From 14 yttrium-doped crystals that contain oxygen, a crystal with a change in volume per atom of 1.90 %, within 0.20 %, was sought. Each candidate was calculated individually with PBEsol in Quantum ESPRESSO. The distance to the site's neighbours of each candidate, known from earlier calculations, is listed below.

```
candidate,crystal structure,defect,mean distance to neighbours (Å)
ZrHfO4,P-4m2,"Y-doped, cell of 24 atoms",2.27
HfO2,P2_1/c,"Y-doped, cell of 24 atoms",2.26
MgZn2O3,P3m1,"Y-doped, cell of 36 atoms",2.15
SrCrO4,P2_1/c,"Y-doped, cell of 24 atoms",2.48
SrTiO3,cubic perovskite,"Y-doped, cell of 40 atoms",2.67
HfSnO4,Cmmm,"Y-doped, −0.8% biaxial strain in the (010) plane, cell of 24 atoms",2.19
ZnO,zinc blende,"Y-doped, cell of 32 atoms",2.13
Zr3HfO8,I-42m,"Y-doped, cell of 24 atoms",2.24
ZrHf3O8,Pmm2,"Y-doped, cell of 24 atoms",2.24
KLaO2,R-3m,"Y-doped, cell of 28 atoms",2.32
ZrO2,P4_2/nmc,"Y-doped, cell of 24 atoms",2.26
SnO2,P4_2/mnm,"Y-doped, cell of 24 atoms",2.20
Sr2ZrHfO6,I4/m,"Y-doped, cell of 30 atoms",2.60
Ba2CuHgO4,P4/mmm,"Y-doped, cell of 32 atoms",2.45
```

For yttrium-doped crystals that contain oxygen, previous results indicated that a larger distance to the site's neighbours was mostly accompanied by a smaller change in volume per atom. This trend was used to choose the next candidate.

1. Starting with Y-doped ZnO, we obtained 3.39 %.
2. The result was too high, so a crystal with a larger distance to the site's neighbours was chosen next: Y-doped Zr3HfO8, with a distance to the site's neighbours of 2.24 Å. It gave 2.17 %.
3. The next candidate, Y-doped HfO2, was chosen for its larger distance to the site's neighbours of 2.26 Å, because the previous value was too high. It gave 2.61 %.
4. The rule of thumb failed for Y-doped HfO2, whose result lay further from the target. The distance to the site's neighbours alone was therefore not decisive, and the search went on. Since the value exceeded the target, the next candidate had a larger distance to the site's neighbours. This was Y-doped KLaO2 (2.32 Å), which gave -1.96 %.
5. The straight line through the previous two results reached the target at a distance to the site's neighbours of about 2.27 Å. Among those left, Y-doped ZrHfO4 was nearest, at 2.27 Å, and its result was 1.91 %.

This value agreed with the target of 1.90 % within the tolerance, and the crystal was taken as the one sought.